Which of 12 crystals of three elements has an elastic constant C11 of 65.3 GPa, within 4.0 GPa? The elastic constant C11 is calculated with PET-OMAD-S in UPET, one candidate at a time. Earlier calculations already give the mean nearest-neighbour distance of each candidate. The table below lists them.

| candidate | structure | mean nearest-neighbour distance (Å) |
|---|---|---|
| Sc3GaGe | Pm-3m | 2.6834 |
| ZnPbTe2 | R-3m | 2.9476 |
| Mg3HgS4 | P-4m2 | 2.4568 |
| LaAlGe | I4_1md | 2.7309 |
| Ca4Bi2O | I4/mmm | 2.6845 |
| ZnBi2S4 | I-42d | 2.4612 |
| Ca3BiN | Pm-3m | 2.6225 |
| Hf4AlC3 | P6_3/mmc | 2.3401 |
| AlIn2Sb3 | P3m1 | 2.7395 |
| Sn2SeS | P4/mmm | 2.9240 |
| Ti2CuAu | P4mm | 2.6578 |
| LaSiGe | P6_3/mmc | 2.7107 |

Among crystals of three elements, a larger mean nearest-neighbour distance usually goes with a lower elastic constant C11. The search uses this as a guide.

The first candidate is ZnBi2S4. Its elastic constant C11 comes out at 97.4 GPa. The result is too high. The next pick is Ca3BiN, with a larger mean nearest-neighbour distance of 2.6225 Å. It returns 124.0 GPa. Against expectation, the result for Ca3BiN drifts away from the target. So the mean nearest-neighbour distance is only part of the picture. The search carries on. Since the result is too high, AlIn2Sb3, whose mean nearest-neighbour distance is larger at 2.7395 Å, was calculated next, giving 81.5 GPa. This is above the target. A candidate with a larger mean nearest-neighbour distance should help, and Sn2SeS has one, at 2.9240 Å. Its result is 78.1 GPa. The result is too high. The next pick is ZnPbTe2, with a larger mean nearest-neighbour distance of 2.9476 Å. It returns 67.3 GPa. That makes this crystal the answer. It took five runs to find it.